Finding the biaxial strain in the (010) plane that gives Ga3Sb2P (Imm2) a chosen mean nearest-neighbour distance

For Ga3Sb2P (Imm2), the question is which biaxial strain in the (010) plane brings the mean nearest-neighbour distance to 2.430 Å, within 0.002 Å. Runs with r2SCAN+rVV10 in VASP 6.6.1 settle it. We are restricted to the settings -3.6, -2.4, -1.2 and 0 %, since these are the only ones for which calculations can be run.

The search starts at 0 %, where the calculation gives 2.456 Å.

It helps here to recall that stretching a crystal usually moves its atoms apart. The value obtained so far is too high, so the next run uses -2.4 %, on the side this indicates, and yields 2.429 Å. The target of 2.430 Å is thus met within the tolerance, and the search ends.